Search over biaxial strain in the (0001) plane for a wanted band gap in ScGa2InO6 (R3)

Goal: the biaxial strain in the (0001) plane at which ScGa2InO6 (R3) has a band gap of 2.450 eV, within 0.020 eV. Calculations with PBEsol in Quantum ESPRESSO 7.5. Runs are possible only at 0, +0.8, +1.6 and +2.4 %.

Beginning at 0 %: 2.789 eV. Value too high at the extreme setting of the first run. That leaves settings on one side only. Next: +0.8 %, giving 2.690 eV. A straight line through the last two runs reaches the target near +2.74 %. The nearest available setting is +2.4 %, which gives 2.447 eV. This lies within tolerance. No further runs are needed.